## Screening of crystals of space group P4/mmm for a wanted net spin moment per atom

The search concerns 12 crystals of space group P4/mmm, of which one with a net spin moment per atom of 2.014 μB (within 0.080 μB) is wanted. Each net spin moment per atom is calculated separately with PBE in GPAW 26.7.0. Prior to these calculations, the structures had been relaxed with PBEsol.

The table below lists the density of states near the Fermi level of the candidates as known from earlier calculations.

```
candidate  DOS within 0.2 eV of the Fermi level (states/eV per atom)
Fe6PdPt                                                        1.061
Mn5Co4Ni                                                       0.835
Co2PtSi3                                                       0.728
CrTlTe2                                                        0.458
HfVN2                                                          0.686
TiCu2Au                                                        0.764
Ca2FeNiO6                                                      0.437
La2AlRuO6                                                      0.355
ScVCu2                                                         0.951
TiCo2Ag                                                        0.619
TaRuPb2O6                                                      0.343
GaInCo6N2                                                      0.708
```

Earlier results for crystals of space group P4/mmm show that a higher density of states near the Fermi level mostly goes with a larger net spin moment per atom. This is used to guide the choice.

The search starts with GaInCo6N2, giving 0.451 μB. As the value is too low, Fe6PdPt is calculated next, its density of states near the Fermi level being higher at 1.061 states/eV per atom. The result is 2.070 μB. The target value of 2.014 μB is reached with this crystal, after two runs in total.